## Exercise: setting the ionisation energy of MoSe2 (P6_3/mmc) by changing the number of layers

In this exercise, we look for the number of layers at which MoSe2 (P6_3/mmc) has an ionisation energy of 5.386 eV, to within 0.020 eV. The calculations use LDA in CP2K. Keep in mind that runs exist for 1, 2, 3 and 5 layers only.

At 5 layers, the first calculation gives 5.000 eV. Our first run sat at the end of the range of settings, and its value came out too low. Only settings on one side remain, so we try 3 layers next, which gives 5.060 eV. The direction was right, the step too small. At 1 layer, further along, the result is 5.396 eV. The result is within the tolerance, and the search is finished after three runs.

The table below lists all the runs described above, in the order in which they were made.

<table>
<tr><th>layers</th><th>ionisation energy (eV)</th></tr>
<tr><td>5</td><td>5.000</td></tr>
<tr><td>3</td><td>5.060</td></tr>
<tr><td>1</td><td>5.396</td></tr>
</table>